Which of 9 elemental crystals has an elastic constant C11 of 98.85 GPa, within 10.00 GPa? The elastic constant C11 is calculated with SevenNet-0 in SevenNet 0.13.0, one candidate at a time.

Each candidate's mean nearest-neighbour distance is known from earlier work of this kind and is shown in the following table.

\begin{tabular}{lrr}
\hline
candidate & structure & mean nearest-neighbour distance (Å) \\
\hline
Sn & diamond & 2.8764 \\
Au & I4/mmm & 2.9025 \\
Co & hcp & 2.4688 \\
Ni & hcp & 2.4769 \\
Ir & fcc & 2.7422 \\
Rh & fcc & 2.7217 \\
Ru & fcc & 2.7017 \\
Al & hcp & 2.8456 \\
Sb & bcc & 3.2772 \\
\hline
\end{tabular}

Previous results for elemental crystals reveal that the mean nearest-neighbour distance and the elastic constant C11 tend to move in opposite directions, those with a larger mean nearest-neighbour distance mostly having a lower elastic constant C11. This helps to narrow the search.

The search starts with Ir, which gives 372.42 GPa. Since the value is too high, the next candidate should have a larger mean nearest-neighbour distance. Au, with 2.9025 Å, gives 109.89 GPa. With the value above the target, Sb is chosen for its larger mean nearest-neighbour distance of 3.2772 Å. Its result is 54.15 GPa. After three runs, the search closes without a match. Taken together with the rule that guided it, the results point to a crystal whose mean nearest-neighbour distance lies between 2.9025 Å and 3.2772 Å, yet none of the remaining candidates falls in that range. The nearest result was that of Au, at 109.89 GPa.